At which biaxial strain in the (10-10) plane does the Debye temperature of SiC (wurtzite) reach 1135.87 K, within 0.70 K? We answer this with PBEsol calculations in Quantum ESPRESSO. We can run calculations only at -1, -0.5, 0, +0.5 and +1 %.

A first run at 0 % returns 1141.39 K.

This is too high, and one run does not show which way to move, so the second run goes to -0.5 %. It gives 1144.23 K.

A straight line through the last two runs reaches the target at about +0.97 %. The nearest available setting is +1 %, which gives 1134.43 K.

Between 0 % and +1 % the result crosses the target, so we run at +0.5 % and get 1138.07 K.

Between +0.5 % and +1 % there is no further setting, and the target of 1135.87 K sits between their results. Neither is within the tolerance. The search reports +1 % as the closest, at 1134.43 K, and estimates by a straight line that the target lies near +0.80 %.